## Finding the biaxial strain in the (0001) plane that gives SnSe2 (CdI2 type) a desired band gap

To find out which biaxial strain in the (0001) plane gives SnSe2 (CdI2 type) a band gap of 0.32 eV, within 0.01 eV, we carry out a series of LDA calculations in CP2K 2026.2. Calculations are available only at the following settings: -1.5, -1, -0.5 and 0 %.

At -0.5 %, the first run gives 0.22 eV.

The value is too low, and the direction to move is not yet known, so a second run follows at -1.5 %. It yields 0.31 eV. Since this agrees with 0.32 eV within the tolerance, the search is complete after two runs.